A hunt through crystals that contain calcium for a given Young's modulus

There are 8 crystals that contain calcium to choose from. We want one with a Young's modulus of 79 GPa, give or take 2 GPa. Each candidate is calculated in turn with PBE in the unnamed plane-wave code.

The mean nearest-neighbour distance of every candidate is already known from earlier calculations. Here they are.

| candidate | mean nearest-neighbour distance (Å) |
|---|---|
| SrCaZr2O6 (Cmmm) | 2.1916 |
| CaTiTeO2 (P3m1) | 2.2195 |
| Ca2YInTe5 (P2_1) | 2.9843 |
| Ca2BrCl3 (P-6m2) | 2.7000 |
| SrCaNCl (R3m) | 2.6437 |
| CaLaTa2O6 (Fm-3m) | 2.1915 |
| K2CaIN (P4/mmm) | 2.8360 |
| CaZnO2 (P-6m2) | 2.1883 |

Among crystals that contain calcium, a larger mean nearest-neighbour distance mostly goes with a lower Young's modulus, according to earlier results. The search uses this to pick the next candidate.

The search begins with CaZnO2. The calculation gives 92 GPa. Too high. CaTiTeO2 has a larger mean nearest-neighbour distance, namely 2.2195 Å, so it comes next. It gives 79 GPa. This is the crystal the search was looking for.